To find which of 10 crystals of four elements comes within 7.00 GPa of a bulk modulus of 44.10 GPa, I ran MACE-MPA-0+D3(BJ) in MACE 0.3.16 for one candidate at a time. Earlier calculations already give the formation energy of every candidate. They are listed below.

```json
[
  {"candidate": "Cs2BiSbO4 (C2)", "formation energy (eV/atom)": -1.63},
  {"candidate": "SiGe2SnO8 (Cmmm)", "formation energy (eV/atom)": -2.10},
  {"candidate": "Ba2TaBiO6 (C2/m)", "formation energy (eV/atom)": -2.77},
  {"candidate": "Mg2ZnCd5O8 (Pm)", "formation energy (eV/atom)": -1.60},
  {"candidate": "Zn2Cd2Te3Se (R3m)", "formation energy (eV/atom)": -0.38},
  {"candidate": "LaYAl2O6 (P-3m1)", "formation energy (eV/atom)": -3.36},
  {"candidate": "K5NaSb2O8 (P2)", "formation energy (eV/atom)": -1.80},
  {"candidate": "ZrSnSe2S2 (Pm)", "formation energy (eV/atom)": -0.95},
  {"candidate": "SiGe2SnO8 (Pmmm)", "formation energy (eV/atom)": -2.07},
  {"candidate": "YSc2InN4 (R3m)", "formation energy (eV/atom)": -1.46}
]
```

For crystals of four elements, earlier results show a lower bulk modulus mostly in those with a higher formation energy. The search follows this.

The first candidate is SiGe2SnO8 (Cmmm), with a bulk modulus of 225.39 GPa.

The value is too high, so a higher formation energy is needed. Zn2Cd2Te3Se, at −0.38 eV/atom, gives 45.11 GPa.

That meets the target of 44.10 GPa, and the search stops after two runs.